## A search among crystals that contain nitrogen for a chosen minimum direct gap

vdW-DF-cx calculations in SIESTA, done one candidate at a time, are used to find which of 16 crystals that contain nitrogen has a minimum direct gap within 0.2 eV of 4.9 eV. Before these calculations, all structures were relaxed with a different method, PBE. The following table lists the candidates together with their known mean atomic mass.

| candidate | structure | mean atomic mass (u) |
|---|---|---|
| Hf3Si3N8 | P-6 | 52.27 |
| Ti3Si3N8 | P-6 | 24.28 |
| Sc5AlN6 | P31m | 27.98 |
| TaAlN2O | Cc | 50.39 |
| Zr3Si3N8 | P-6 | 33.57 |
| AlB5N6 | P31m | 13.76 |
| Ge5SnN8 | F-43m | 42.42 |
| Si2GeN4 | Pm | 26.40 |
| Si2N2O | Cmc2_1 | 20.04 |
| AlIn5N6 | P31m | 57.09 |
| AlGa5N6 | P31m | 38.30 |
| Ga3InN4 | Pc | 47.50 |
| Zr5SnN8 | F-43m | 49.06 |
| ZnSnN2 | Pna2_1 | 53.03 |
| Sc2AlInN4 | C2/m | 35.97 |
| La4Te3N2 | Pnnm | 107.38 |

The choice is guided by earlier results for crystals that contain nitrogen, in which a higher mean atomic mass mostly goes with a smaller minimum direct gap. First, La4Te3N2 is calculated, with a result of 0.6 eV. The result is too low. Going to a lower mean atomic mass leads us to Zr5SnN8 (mean atomic mass 49.06 u), with a result of 0.8 eV. The value is too low. AlB5N6, whose mean atomic mass is lower at 13.76 u, comes next and gives 5.2 eV. A linear estimate from the last two results places the target near a mean atomic mass of 16.17 u. The nearest remaining candidate is Si2N2O (20.04 u), which yields 4.9 eV. This matches the target of 4.9 eV within the tolerance, so this crystal is the one we were looking for, found after four runs.